## The pressure that gives LaAgSb2 (P4/nmm) a chosen elastic constant C13

This entry records a search for the pressure at which LaAgSb2 (P4/nmm) attains an elastic constant C13 of 45.0 GPa to within 1.0 GPa, using PET-OMAD-S in UPET. Calculations for this entry are available only at 0, 2, 4 and 8 GPa.

At 8 GPa, the starting point, the calculation yields 69.7 GPa. Too high at the extreme setting, so the next run moves inward. At 2 GPa the result is 49.1 GPa. A straight line through the last two runs reaches the target at about 0.8 GPa. The nearest available setting is 0 GPa, which gives 44.7 GPa. This meets the target of 45.0 GPa within the tolerance, and the search is complete.